# The pressure at which TiAl3 (I4/mmm) reaches a chosen c-axis phonon-limited resistivity at 300 K

At which pressure does the c-axis phonon-limited resistivity at 300 K of TiAl3 (I4/mmm) reach 8.69 μΩ cm, within 0.10 μΩ cm? To answer this I ran calculations with r2SCAN in the unnamed plane-wave code. The calculations can only be carried out at 0, 3, 6 and 9 GPa, so the answer is limited to these settings.

The first run, at 3 GPa, gave 9.34 μΩ cm.

This value is too high. As one run does not show which way to go, I tried 0 GPa next, which gave 10.10 μΩ cm.

The last two runs, joined by a straight line, suggest about 5.6 GPa. At 6 GPa, the nearest setting available, the result was 8.71 μΩ cm.

With this result the target is met within the tolerance, after three runs.